### Which of the crystals that contain caesium reaches the wanted maximum zone-centre phonon frequency without LO shift

This search goes through 12 crystals that contain caesium until one reaches a maximum zone-centre phonon frequency without LO shift of 899.9 cm⁻¹ within 30.0 cm⁻¹. Calculations use PBE in Quantum ESPRESSO 7.5, one candidate at a time. The mean nearest-neighbour distance of each candidate is known from earlier calculations:

```
candidate                  mean nearest-neighbour distance (Å)
CsHgSb (P6_3/mmc)                                        3.284
CsGeCl3 (R3m)                                            2.703
Cs3BrCl2 (P-6m2)                                         3.569
CsH (CsCl type)                                          3.327
CsO (Immm)                                               2.241
CsMgF3 (cubic perovskite)                                2.302
CsNbO3 (P4mm)                                            2.130
Cs2PbF6 (Fm-3m)                                          2.385
CsLi3O2 (P-3m1)                                          2.063
CsClO4 (F-43m)                                           1.796
CsLiCrO4 (F-43m)                                         1.945
Cs2YAgF6 (Fm-3m)                                         2.444
```

For crystals that contain caesium, earlier results link a larger mean nearest-neighbour distance to a lower maximum zone-centre phonon frequency without LO shift in most cases. This trend guides which candidate is tried next.

The first candidate is Cs2PbF6, with a maximum zone-centre phonon frequency without LO shift of 466.4 cm⁻¹. The result is below the target. We move to a smaller mean nearest-neighbour distance and try CsClO4 (1.796 Å), which gives 1043.3 cm⁻¹. A linear estimate from the last two results points to a mean nearest-neighbour distance near 1.942 Å. The closest remaining candidate is CsLiCrO4, at 1.945 Å, with a result of 914.2 cm⁻¹. CsLiCrO4 gives 914.2 cm⁻¹, which meets the target of 899.9 cm⁻¹. In total this needed three runs.